# A prescribed mean nearest-neighbour distance for ZrTi2Si2Ge (Cmmm) and the strain along [100] under uniaxial stress required to reach it

The following question is considered: at which strain along [100] under uniaxial stress is a mean nearest-neighbour distance of 2.621 Å obtained for ZrTi2Si2Ge (Cmmm), within 0.001 Å? It is answered by calculations with PET-OMat-S in UPET. The settings open to calculation are restricted to -0.75, 0, +0.75 and +1.5 %.

At 0 %, the first run yields 2.625 Å.

Because the current result is too high and stretching a crystal usually moves its atoms apart, the search proceeds to -0.75 %. The value found there is 2.622 Å. The tolerance is thereby met, and no further runs are needed.